## The band gap of Zn3AlGaO6 (R3m) as a function of strain along [0001] under uniaxial stress

At what strain along [0001] under uniaxial stress is the band gap of Zn3AlGaO6 (R3m) equal to 1.672 eV, within 0.020 eV? We settle this with PBE calculations in SIESTA. The structures used here had already been relaxed with PBEsol. Keep in mind that the runs are limited to -3, -1.5, 0, +1.5 and +3 %.

At 0 %, the first result is 1.513 eV. The value is too low, and one run alone does not show the direction, so we add a run at +3 %. Result: 1.324 eV.

From a linear estimate, the target should lie near -2.5 %. The closest setting available is -3 %, giving 1.662 eV. This lands close enough to 1.672 eV, and we stop.